# Screening crystals that contain caesium by refractive index

Which of these 11 crystals that contain caesium reaches a refractive index of 1.71, within 0.02? We find out by running PBE in the unnamed plane-wave code on one candidate after another. From earlier calculations we already know the band gap of each candidate:

```
candidate,structure,band gap (eV)
Cs2HgPdCl6,I4/mmm,1.279
Cs2Pb2I3Cl3,P-4m2,1.891
Cs2PtCl6,Fm-3m,2.020
Cs2PtF6,P-3m1,2.642
Cs2Sr2I3Cl3,P-4m2,3.939
CsF,rock salt,5.280
Cs2HgPdICl5,I4mm,1.365
Cs2ZrCl6,Fm-3m,3.697
Cs2YAgF6,Fm-3m,3.360
Cs2HgPdI3Cl3,Fmm2,1.350
Cs2Rb3KBr6,Cmmm,3.978
```

The choice is guided by earlier results for crystals that contain caesium, in which those with a larger band gap mostly have a lower refractive index.

The first candidate is Cs2ZrCl6, and its refractive index comes out as 1.66. Too low, so we move to a smaller band gap and try Cs2YAgF6 (3.360 eV), which gives 1.56. The result for Cs2YAgF6 moved away from the target, against the rule of thumb, so the band gap is not all that counts. We carry on with the search. Since the result is below the target, we pick Cs2PtF6, with a smaller band gap of 2.642 eV. Result: 1.55. For Cs2PtF6, the value went the wrong way despite the rule of thumb. Clearly the band gap does not decide everything, and the search continues. Since the result is below the target, we pick Cs2Pb2I3Cl3, with a smaller band gap of 1.891 eV. Result: 2.13. A straight line through the last two results puts the target at a band gap of about 2.435 eV. Of those left, Cs2PtCl6 comes nearest (2.020 eV), and it gives 1.71. Close enough to 1.71. This crystal is the one we were after.